I looked among 13 crystals of three elements for a formation energy of -3.1804 eV/atom, within 0.1000 eV/atom. The formation energy was calculated for one candidate after another, with MACE-MPA-0+D3(BJ) in MACE 0.3.16. The table below lists the mean nearest-neighbour distance of each candidate, taken from earlier calculations.

| candidate | mean nearest-neighbour distance (Å) |
|---|---|
| WMoS4 (Pmmn) | 2.40 |
| ZrSiO4 (P4/nbm) | 1.77 |
| Ge2AsP (Cm) | 2.40 |
| Al2CS (P3m1) | 2.02 |
| Mg4Zn3O7 (R-3m) | 2.12 |
| AlGa2N3 (I-4m2) | 1.92 |
| BaZrO3 (I4/mcm) | 2.27 |
| Al2TeSe (R3m) | 2.54 |
| LuGa3O6 (R3) | 1.96 |
| Na3AgO2 (R-3m) | 2.10 |
| TiSnO4 (Cmmm) | 1.99 |
| ScSiSe3 (R-3) | 2.37 |
| Al4GaSb5 (Imm2) | 2.66 |

For crystals of three elements, earlier results indicate that a larger mean nearest-neighbour distance mostly goes with a higher formation energy, and I chose the candidates with this in mind.

A first run for Na3AgO2 gives -0.9538 eV/atom. The result lies above the target, so the next candidate was AlGa2N3, with a smaller mean nearest-neighbour distance of 1.92 Å. Its result is -0.9316 eV/atom. The result for AlGa2N3 moved away from the target, against the rule of thumb, so the mean nearest-neighbour distance is not all that counts. I continue the search. Since the result is too high, the next candidate has a smaller mean nearest-neighbour distance. I chose ZrSiO4 (1.77 Å), which gives -3.2158 eV/atom. This crystal meets the target of -3.1804 eV/atom, and I ended the search here.